Progress report: searching crystals that contain aluminium for a chosen transverse speed of sound

Using PET-MAD-S 1.6 in UPET, we calculate the transverse speed of sound of 14 crystals that contain aluminium one at a time until we find one at 2.22 km/s, within 0.10 km/s.

The following table lists the mean atomic mass of each candidate, known before the search.

```
candidate      structure  mean atomic mass (u)
Al3In2Sb2P3           Cm                 64.70
Sc3AlN4           I4/mmm                 27.23
Al2GaBi2P           Imm2                 95.44
NbAl10W             P321                 45.55
Al3Mo4            P6/mmm                 66.39
Al5SbAs3P             Cm                 51.24
Li2AlAg            F-43m                 37.18
Al4CuPt           P4/mmm                 61.09
Zn2AlAgSeS3           Cm                 55.10
Al2GaIn2B3P8          Pm                 39.60
AlGaPN              Pmm2                 35.42
Sc6AlInN8             Cm                 32.72
Al3SbAsP            P3m1                 51.43
AlGa4In2AuSb8         Cm                106.66
```

A useful guide comes from earlier results for crystals that contain aluminium: where the mean atomic mass is higher, the transverse speed of sound is mostly lower.

A first run for Sc6AlInN8 yields 5.56 km/s.

That is too high, so the next candidate should have a higher mean atomic mass. We chose Al2GaBi2P, whose mean atomic mass is 95.44 u, and it gives 2.26 km/s.

This crystal meets the target within the tolerance, so no further candidates were needed after two runs.